Which of the 12 crystals of three elements reaches a minimum direct gap of 2.103 eV, within 0.080 eV? We answer this by calculating candidates one at a time with PBEsol in the unnamed code. Earlier calculations already give the volume per atom for every candidate. These values are collected here.

| candidate | structure | volume per atom (Å³) |
|---|---|---|
| Pb2TeS | Pmmn | 29.531 |
| Hf3SiO8 | Immm | 11.262 |
| SnPbO3 | Cmcm | 13.974 |
| ScGaN2 | P3m1 | 12.740 |
| AlInAs2 | I-42d | 25.277 |
| Al5As2P3 | I-4m2 | 21.379 |
| Na5AgTe3 | P-62m | 32.304 |
| Ga5As3P2 | R3m | 21.605 |
| Al3Sb2P | P3m1 | 26.053 |
| Ba3AlAs3 | Cmce | 31.706 |
| Na4SnO4 | P-1 | 14.969 |
| Ba3B2P4 | P2_12_12_1 | 28.242 |

We let earlier results guide the search. For crystals of three elements, those with a larger volume per atom have mostly shown a smaller minimum direct gap. A first run for Al5As2P3 yields 1.434 eV. Too low. We therefore moved to a smaller volume per atom and took Na4SnO4, with 14.969 Å³. It yields 2.177 eV. The result lies close enough to 2.103 eV, which makes this crystal the one we wanted. The search ended after two runs.